### Screening crystals of space group P2_1 by band gap

The goal is a band gap of 3.61 eV, within 0.04 eV. There are 8 crystals of space group P2_1 to choose from, and each is calculated with r2SCAN+D3(BJ)-ATM in the unnamed code only when needed.

Before starting, look at the formation energy of the candidates, which earlier calculations provide:

| candidate | formation energy (eV/atom) |
|---|---|
| TeH6C8 | 0.02 |
| TiSiN2O | −1.90 |
| YNbO4 | −3.39 |
| H6SeC8 | −0.02 |
| H6C8O | −0.14 |
| SiGeN2O | −1.27 |
| YTaO4 | −3.51 |
| H6C8S | −0.06 |

In earlier results for crystals of space group P2_1, crystals with a higher formation energy mostly show a smaller band gap. That is the rule used here to select candidates.

We start with H6SeC8. Its band gap comes out as 2.63 eV. Too low. A lower formation energy is needed, so TiSiN2O (−1.90 eV/atom) is next, giving 2.89 eV. The result is too low, so the search moves to a lower formation energy. For YTaO4, with −3.51 eV/atom, the value is 3.61 eV. The search among the candidates therefore ends with this crystal, whose result lies within the tolerance.